## Mean nearest-neighbour distance of Sr2HfSnO6 (Fm-3m) as a function of pressure

The aim is to set the pressure so that Sr2HfSnO6 (Fm-3m) reaches a mean nearest-neighbour distance of 2.2095 Å, to within 0.0010 Å. Calculations with MACE-MPA-0 in MACE are used for this. The available settings are 0, 2, 4 and 6 GPa. No others can be run.

At 0 GPa, the starting point, the value is 2.2284 Å. So far the value is too high. Since pressure usually brings the atoms closer together, the search moves to 2 GPa. The result is 2.2185 Å. From the last two runs, a linear estimate gives roughly 3.8 GPa. The closest setting we can use is 4 GPa. There the value is 2.2092 Å. This meets the target of 2.2095 Å. We stop here.